We look for a crystal among 13 crystals that contain silver whose bulk modulus is 115.0 GPa, to within 8.0 GPa. Each candidate is calculated in turn, using PBEsol in the unnamed code.

Earlier calculations give the formation energy for every candidate. The following table lists them.

```
candidate,formation energy (eV/atom)
BeAgN (P2_1/c),-0.196
TaCo2Ag (P4/mmm),0.049
GaCd2AgSeS3 (Cm),-0.559
InAg7 (Fm-3m),-0.039
MgCuAgSiSe4 (I-4),-0.492
Al3Ag (I4/mmm),0.009
MgAg2SnS4 (I-42m),-0.546
KAgTe (P4/nmm),-0.593
Fe3Ag (Cu3Au type),0.363
AgSbS2 (R3m),-0.150
AgAu2Sn3 (R-3c),-0.149
NiAgRu2 (P4/mmm),0.510
LiIn2AgSe4 (I-4),-0.606
```

For crystals that contain silver, earlier results link the formation energy and the bulk modulus. Where the formation energy is higher, the bulk modulus is mostly higher. This guides the selection. The search begins with GaCd2AgSeS3, which gives a bulk modulus of 62.9 GPa. The target is higher than this result. A candidate with a higher formation energy is therefore chosen. BeAgN, at -0.196 eV/atom, gives 117.2 GPa. The search stops at BeAgN. Its value of 117.2 GPa lies close enough to 115.0 GPa.